At which pressure does the mean nearest-neighbour distance of Co2Pt3Si10 (I4/mmm) come to 2.364 Å, within 0.001 Å? Calculations with PET-MAD-S 1.6 in UPET answer this. For this exercise, the available settings are limited to 0, 1.5, 3, 4.5 and 6 GPa.

The first run, at 0 GPa, gives 2.372 Å. So far the result is too high, and it is known that pressure usually brings the atoms closer together. The search therefore continues with 1.5 GPa and obtains 2.364 Å. Since this is within the tolerance, no further runs are needed. In total the search took two runs.